**Crystals of space group P3m1: search by minimum direct gap**

The goal is to find, among 12 crystals of space group P3m1, one with a minimum direct gap of 3.981 eV ± 0.100 eV. Each candidate is calculated with PBE in GPAW 26.7.0.

Previous calculations provide the volume per atom of every candidate, as listed below.

| candidate | volume per atom (Å³) |
|---|---|
| Zn3HgSe4 | 25.182 |
| NaLiAl2S4 | 22.062 |
| ScAlAs2 | 26.214 |
| LaScO3 | 14.189 |
| Mg3HgSe2S2 | 25.935 |
| Zn4Te2SeS | 25.483 |
| In6AsP5 | 26.772 |
| AlGa5P6 | 21.239 |
| MgZn2CdS4 | 22.268 |
| YScO3 | 12.507 |
| Zn5SnSe3S3 | 23.748 |
| Al2GaAs2P | 22.781 |

For crystals of space group P3m1, earlier results link a larger volume per atom to a smaller minimum direct gap in most cases. This trend guides which candidate is tried next.

First, Mg3HgSe2S2 is calculated, giving a minimum direct gap of 1.236 eV. The value falls short. LaScO3, with a smaller volume per atom of 14.189 Å³, is tried next and gives 3.657 eV. The last two results, on a straight line, reach the target at a volume per atom of about 12.617 Å³. We take YScO3 (12.507 Å³), the nearest remaining, and get 3.954 eV. The search therefore ends here, with this crystal as the one sought.